Candidates from a set of 12 crystals that contain sulfur are calculated one at a time with r2SCAN in the unnamed plane-wave code, until one shows a volume per atom of 22.105 Å³ within 0.400 Å³. For every candidate, the mean atomic mass is already known and appears in the following table.

| candidate | structure | mean atomic mass (u) |
|---|---|---|
| NbTeS | R3m | 84.19 |
| Sc6As2S | C2/m | 50.18 |
| HfSO | P2_13 | 75.52 |
| LuCuSeS | I4_1md | 87.39 |
| LiCuS | P4_2/mmc | 34.18 |
| Zr3Te2S | R32 | 93.49 |
| Cu2S | Pn-3m | 53.05 |
| Y4S3O3 | P2/m | 49.98 |
| Mg2Zn3SeS4 | I-4m2 | 45.20 |
| Pb3TeS2 | P-3m1 | 135.55 |
| CdHgS2 | P-4m2 | 94.28 |
| MgGaInS4 | R3m | 48.16 |

For crystals that contain sulfur, earlier results link a higher mean atomic mass to a larger volume per atom in most cases, which directs the search. Starting with LiCuS, we find a volume per atom of 14.302 Å³. Since the result is too low, the next candidate has a higher mean atomic mass. For LuCuSeS (87.39 u), we obtain 20.395 Å³. A linear estimate from the last two points suggests a mean atomic mass near 102.32 u. The closest remaining candidate is CdHgS2, at 94.28 u, giving 25.708 Å³. The straight line through the last two results meets the target at a mean atomic mass of about 89.61 u, so Zr3Te2S, with 93.49 u, comes next. It gives 22.240 Å³. This crystal meets the requirement, and no further candidates need checking.